Calculations with PET-OMAD-S in UPET were used to find at which biaxial strain in the (100) plane the mean nearest-neighbour distance of ZrSnPb2O6 (Amm2) came to 2.1359 Å, within 0.0010 Å. The available settings were limited to -2.25, -1.5, -0.75 and 0 %, and no runs were made at other values.

A first calculation at -1.5 % yielded 2.1227 Å.

-0.75 % was tried next and gave 2.1292 Å. It had been chosen because the value was too low and because stretching a crystal usually moves its atoms apart.

From the last two runs, a linear estimate placed the target at roughly +0.02 %. The nearest setting available was 0 %, which gave 2.1353 Å.

The target of 2.1359 Å was thereby met within the tolerance, and the search ended after three runs.